**Adjustment of biaxial strain in the (110) plane to reach a set volume per atom for K2PtH6 (Fm-3m)**

For K2PtH6 (Fm-3m), the biaxial strain in the (110) plane giving a volume per atom of 15.619 Å³, to within 0.030 Å³, was sought through a series of calculations with PBE in GPAW 26.7.0. Calculations could be carried out only at -1.2, 0, +1.2 and +2.4 %.

Starting at 0 %, the calculation returned 15.165 Å³. +1.2 % was tried next and gave 15.396 Å³. It had been chosen because the value was too low and because stretching a crystal usually gives it more volume. A linear estimate from the last two runs gave about +2.4 %, and the calculation was therefore made at +2.4 %, the nearest setting, yielding 15.634 Å³. This was within the tolerance, and the search ended.